### Finding the pressure that gives Ni3Sn2S2 (R-3m) a chosen phonon-limited resistivity at 300 K

At which pressure does the phonon-limited resistivity at 300 K of Ni3Sn2S2 (R-3m) come to 33.3 μΩ cm, within 0.6 μΩ cm? We answer this with PBEsol calculations in the unnamed code. The available settings are 0, 2.5, 5 and 7.5 GPa. No others can be used.

First run: at 0 GPa, the value is 42.7 μΩ cm. An extreme setting was tried first. The value there is too high. Only one direction is left open. Setting 2.5 GPa is run next. It yields 36.8 μΩ cm. The linear estimate from the last two runs is about 4.0 GPa. We run the nearest setting, 5 GPa. The result is 33.3 μΩ cm. This is close enough. The search is complete after three runs.